### Which of the films with (11-20) faces that contain arsenic has the work function we want

Here there are 10 films with (11-20) faces that contain arsenic, and the goal is the one whose work function comes to 4.94 eV, within 0.05 eV. Each candidate is calculated separately with PBE, using VASP.

Each candidate's mean nearest-neighbour distance is already known from earlier calculations, and the table below lists them:

| candidate | crystal structure | film | mean nearest-neighbour distance (Å) |
|---|---|---|---|
| ZnPtAs2(11-20) | R3m | 8.2 Å | 2.452 |
| TiAs(11-20) | P6_3/mmc | 3.6 Å | 2.508 |
| CoNiAs2(11-20) | P-3m1 | 7.2 Å | 2.325 |
| Cd3Sn3Sb4As2(11-20) | – | 7 Å, As at the surface | 2.733 |
| TaNbAsP(11-20) | P3m1 | 10.1 Å | 2.521 |
| NaSn2As2(11-20) | R-3m | 6.1 Å | 2.738 |
| CaAl2InAs(11-20) | P3m1 | 6.6 Å | 2.734 |
| Cr2SbAs(11-20) | P-6m2 | 3.8 Å | 2.533 |
| In2SbAs(11-20) | R-3m | 8.3 Å | 2.813 |
| Sr2Ag2PbAs(11-20) | P-6m2 | 9.4 Å | 2.867 |

What guides the choice is a trend in earlier results for films with (11-20) faces that contain arsenic: where the mean nearest-neighbour distance is larger, the work function is mostly smaller.

Beginning with ZnPtAs2(11-20), we get a work function of 4.83 eV. The value is too low. The next choice is therefore CoNiAs2(11-20), which has a smaller mean nearest-neighbour distance of 2.325 Å, and its result is 4.95 eV. So the search stops here, since this crystal is the one we were after, found after two runs.